## Finding the pressure that gives NiRuSi2 (P4/mmm) a chosen volume per atom

The aim is to find the pressure at which NiRuSi2 (P4/mmm) has a volume per atom of 11.7 Å³, within 0.1 Å³. The runs were made with PBE in CP2K 2026.2. The choice is limited to 0, 1.5, 3 and 6 GPa, since these are the only settings at which runs can be made.

At 0 GPa, the first run yields 12.1 Å³. Here the value is too high, and pressure lowers the volume per atom. This points to 3 GPa as the next setting, which yields 11.9 Å³. Following a straight line through the last two runs, the target lies near 6.0 GPa. The next run uses 6 GPa, the nearest setting, and gives 11.7 Å³. This meets the target of 11.7 Å³ within the tolerance, and no further runs are needed.